The maximum zone-centre phonon frequency without LO shift is calculated with HISS in the unnamed plane-wave code for one candidate at a time, until one of 10 crystals that contain indium gives 178.0 cm⁻¹ within 20.0 cm⁻¹.

The mean nearest-neighbour distance of each candidate is known from earlier calculations and is listed below.

| candidate | mean nearest-neighbour distance (Å) |
|---|---|
| Y3InO (Pm-3m) | 2.58 |
| In3BN4 (P-43m) | 1.83 |
| Ti2In (P6_3/mmc) | 2.75 |
| In2Pd (antifluorite) | 2.76 |
| Zr3In (I4/mmm) | 3.08 |
| AlGaIn2Te4 (I-42m) | 2.82 |
| ScIn3N4 (P-43m) | 2.11 |
| In2Au (antifluorite) | 2.84 |
| AgInTe2 (I-42d) | 2.79 |
| In2Rh (antifluorite) | 2.72 |

The choice is guided by a trend seen in earlier results for crystals that contain indium: as the mean nearest-neighbour distance rises, the maximum zone-centre phonon frequency without LO shift mostly falls. For In3BN4, the first candidate, the maximum zone-centre phonon frequency without LO shift comes out as 728.3 cm⁻¹. The result is too high. AgInTe2, whose mean nearest-neighbour distance is larger at 2.79 Å, follows and gives 172.0 cm⁻¹. This matches 178.0 cm⁻¹ within the tolerance, so the search is concluded with this crystal.